Which of 11 films with (110) faces reaches an ionisation energy of 6.18 eV, within 0.10 eV? SCAN calculations in VASP 6.6.1 test one candidate at a time. Structures come from an earlier relaxation with r2SCAN. Earlier calculations already provide the band gaps of the candidates, shown here:

| candidate | crystal structure | film | band gap (eV) |
|---|---|---|---|
| GeO2(110) | I-42d | 9.0 Å | 2.802 |
| PaYO4(110) | I4_1/amd | 7.5 Å | 3.325 |
| ScInN2(110) | P4/mmm | 9.1 Å | 0.246 |
| HgSe(110) | zinc blende | 13.0 Å | 0.400 |
| CdS(110) | zinc blende | 10.3 Å | 1.927 |
| ZnSnAs2(110) | I-42d | 8.3 Å | 0.593 |
| SiC(110) | zinc blende | 4.6 Å, H-capped | 3.079 |
| Si2N2O(110) | Cmc2_1 | 18.9 Å | 4.273 |
| SiO2(110) | C222_1 | 8.8 Å | 3.296 |
| ZnO(110) | rock salt | 15.1 Å | 0.502 |
| Mg2C(110) | antifluorite | 7.7 Å | 0.459 |

Earlier results for films with (110) faces show that a larger band gap mostly goes with a higher ionisation energy, which guides the choice.

Starting with Mg2C(110), the calculated ionisation energy is 4.02 eV.

Since the result falls short of the target, the next candidate is chosen with a larger band gap. This is GeO2(110), with a band gap of 2.802 eV, and its calculation yields 8.47 eV.

Linear estimate: a band gap of about 1.596 eV. Nearest remaining candidate CdS(110) (1.927 eV), result 6.23 eV.

That matches the target of 6.18 eV, so this is the crystal sought, found after three runs.